Target volume per atom of SiGe (Imm2) via control of biaxial strain in the (001) plane

The question is at which biaxial strain in the (001) plane the volume per atom of SiGe (Imm2) equals 21.78 Å³, to within 0.02 Å³. It is answered by LDA calculations carried out in CP2K. Runs are available only at the following settings: -1.5, -1, -0.5 and 0 %.

The first run is made at -1.5 % and gives 21.37 Å³.

Because stretching a crystal usually gives it more volume, and the value obtained so far is too low, the search moves to -1 %. This run gives 21.50 Å³.

From a linear estimate the target lies at about +0.08 %. At 0 %, the nearest available setting, the value is 21.78 Å³.

This value lies within the tolerance around the target of 21.78 Å³, so the search stops here.